This brief searches 12 crystals that contain selenium for a maximum zone-centre phonon frequency without LO shift of 164.17 cm⁻¹ within 5.00 cm⁻¹. Candidates are calculated one by one with PET-OMat-S+D3(BJ) in UPET 0.3.1.

Listed below is the mean atomic mass of each candidate, known beforehand.

| candidate | structure | mean atomic mass (u) |
|---|---|---|
| GaIn2Se3 | C2/m | 89.4 |
| GaInSe3 | R3m | 84.3 |
| ZnGaCuSe3 | Cm | 72.6 |
| H3SeC4 | P2_1/c | 16.3 |
| HgPbSe2 | P3m1 | 141.4 |
| Sn2Se3S | Pc | 84.4 |
| In3Sb3Te8Se | Cm | 120.6 |
| GaInTeSe | Cm | 97.8 |
| Hg2SeS | P3m1 | 128.1 |
| Sb4Te2SeS3 | Pm | 91.7 |
| Zn3HgSe4 | Pm | 89.1 |
| InSe | R3m | 96.9 |

The choice is guided by earlier results for crystals that contain selenium: where the mean atomic mass is higher, the maximum zone-centre phonon frequency without LO shift is mostly lower.

The first candidate is Hg2SeS, with a maximum zone-centre phonon frequency without LO shift of 265.25 cm⁻¹.

As the value is above the target, HgPbSe2 is chosen next for its higher mean atomic mass of 141.4 u. It yields 168.23 cm⁻¹.

Close enough to 164.17 cm⁻¹, so this crystal is the one looked for.